### Search among crystals of three elements for a target mean nearest-neighbour distance

Among 14 crystals of three elements, one with a mean nearest-neighbour distance of 2.26 Å, within 0.04 Å, was sought. Candidates were calculated one after another with r2SCAN in VASP. The candidates and their known mean atomic masses are listed below.

| candidate | mean atomic mass (u) |
|---|---|
| Pb4TeSe3 (R-3m) | 149.16 |
| YMgPt (P-62m) | 102.76 |
| YVS4 (I4_1/amd) | 44.68 |
| PbSb2O6 (P-31m) | 60.75 |
| CsLaS2 (R-3m) | 83.98 |
| CuSbF4 (R-3m) | 43.55 |
| Ta3Te5Se (Cm) | 139.98 |
| Zr2AlC (P6_3/mmc) | 55.36 |
| PtSnTe4 (P2/m) | 137.36 |
| WTeO6 (P6/mmm) | 50.93 |
| BaCd2P2 (P-3m1) | 84.82 |
| Ag5SbS4 (Cmc2_1) | 78.94 |
| AlCuPt (half-Heusler) | 95.20 |
| MgSn3O4 (Amm2) | 55.55 |

Among crystals of three elements, a higher mean atomic mass had mostly gone with a larger mean nearest-neighbour distance in earlier results. The search used this as a guide, within crystals of three elements only.

The search began with Ag5SbS4, which gave 2.49 Å. Above target, so the search moved to a lower mean atomic mass: Zr2AlC (55.36 u) gave 2.49 Å. The result lay above the target. The next candidate, CuSbF4, had a lower mean atomic mass (43.55 u) and gave 2.22 Å. This was the crystal sought, and the search for 2.26 Å ended after three runs.